Which of 10 films with (11-20) faces has an electron affinity of 3.973 eV, within 0.060 eV? Candidates are calculated one by one with PBEsol in GPAW. The mean nearest-neighbour distance of every candidate is known from earlier calculations and listed below.

| candidate | crystal structure | film | mean nearest-neighbour distance (Å) |
|---|---|---|---|
| AlInP2(11-20) | P3m1 | 4.0 Å | 2.35 |
| CsLuS2(11-20) | R-3m | 5.9 Å | 2.80 |
| Y2PdPtBi2(11-20) | R3m | 4.7 Å | 2.70 |
| YCuTe2(11-20) | P3m1 | 4.3 Å | 2.62 |
| MgZnTe2(11-20) | R3m | 4.4 Å | 2.60 |
| GeSnTeSe(11-20) | R3m | 8.4 Å | 2.68 |
| CdSiTeC(11-20) | P3m1 | 5.8 Å | 2.07 |
| Li4PCl(11-20) | R-3m | 8.4 Å | 2.39 |
| ZnCdSe2(11-20) | R3m | 8.3 Å | 2.45 |
| Al2InAsP2(11-20) | P3m1 | 8.0 Å | 2.39 |

Among films with (11-20) faces, those with a larger mean nearest-neighbour distance mostly have a smaller electron affinity, according to earlier results. The choice follows that. First up: Al2InAsP2(11-20). Result: 4.242 eV. Above target, so ZnCdSe2(11-20) is chosen for its larger mean nearest-neighbour distance of 2.45 Å. It yields 4.130 eV. Linear estimate from the last two results: a mean nearest-neighbour distance near 2.53 Å. Of the remaining candidates, MgZnTe2(11-20), at 2.60 Å, comes nearest. Result: 3.070 eV. The search ends without a match. Judging by the results so far and the rule behind the search, the wanted crystal should have a mean nearest-neighbour distance between 2.45 Å and 2.60 Å. None of the untried candidates falls in that range. The closest result was that of ZnCdSe2(11-20), at 4.130 eV.